This search concerns 8 crystals of space group P2/m, of which one with a Sommerfeld coefficient within 0.100 mJ/(K²·mol of atoms) of 1.030 mJ/(K²·mol of atoms) is to be found. Each candidate is evaluated separately in w2dynamics with PBEsol+DMFT. These calculations start from structures relaxed with a different method, r2SCAN. The calculations assume a paramagnet at 600 K.

The following values of quasiparticle mass enhancement were taken from earlier calculations on the candidates.

```
candidate     mass enhancement
Al5Co2NiIr2                1.3
Al7Ni5Pt2                  1.1
Al7Co3Ni2Pt2               1.6
Al7Co5Pt2                  1.6
Cu2PdPtO4                  2.1
HfTiO                      1.1
NbMoAs4                    1.1
VMoC                       1.2
```

Earlier results for crystals of space group P2/m show that those with a larger quasiparticle mass enhancement mostly have a larger Sommerfeld coefficient. This is used to guide the choice of candidates.

Starting with Al7Co3Ni2Pt2, a value of 2.547 mJ/(K²·mol of atoms) was obtained. To bring the value down, the search moved to a smaller quasiparticle mass enhancement: Al5Co2NiIr2, with 1.3, gave 1.142 mJ/(K²·mol of atoms). Joining the last two results by a straight line, the target corresponds to a quasiparticle mass enhancement of approximately 1.3. The calculation for VMoC, the nearest remaining candidate at 1.2, gave 1.458 mJ/(K²·mol of atoms). This step, with VMoC, went the wrong way despite the rule of thumb, and the quasiparticle mass enhancement alone clearly does not settle the matter. The search is continued. Since the value was above the target, Al7Ni5Pt2 was tried next, with a smaller quasiparticle mass enhancement of 1.1. The result was 0.956 mJ/(K²·mol of atoms). The result lies within the tolerance, and the crystal is taken as the one that was looked for.